Among 10 crystals that contain silver, I looked for one with a band gap of 3.008 eV, within 0.060 eV, calculating the band gap with AM05 in VASP 6.6.1 for one candidate at a time. Before these calculations, the structures were relaxed with PBEsol.

Below is the mean atomic mass of every candidate, which did not need to be calculated:

```json
[
  {"candidate": "SrIn2Ag (P4/mmm)", "mean atomic mass (u)": 106.28},
  {"candidate": "KAgO (I4/mmm)", "mean atomic mass (u)": 54.32},
  {"candidate": "CoAgGe2 (Pmn2_1)", "mean atomic mass (u)": 78.02},
  {"candidate": "Ag3Au3Sn2 (P-6m2)", "mean atomic mass (u)": 143.99},
  {"candidate": "CsAgO (I4/mmm)", "mean atomic mass (u)": 85.59},
  {"candidate": "AgAuPt2 (P2/m)", "mean atomic mass (u)": 173.75},
  {"candidate": "Al2TlAgF8 (I4/mmm)", "mean atomic mass (u)": 43.18},
  {"candidate": "AgCl (rock salt)", "mean atomic mass (u)": 71.66},
  {"candidate": "Ni3Cu7Ag2 (P-4m2)", "mean atomic mass (u)": 69.72},
  {"candidate": "GaAgO2 (R-3m)", "mean atomic mass (u)": 52.40}
]
```

Earlier results for crystals that contain silver show that those with a higher mean atomic mass mostly have a smaller band gap. I used this to guide the choice of candidates. For CsAgO, the first candidate, the result was 1.492 eV. To bring the value up, the next crystal needed a lower mean atomic mass. I took Al2TlAgF8, with 43.18 u, and the result was 3.042 eV. This is the crystal sought. The search took two runs in total.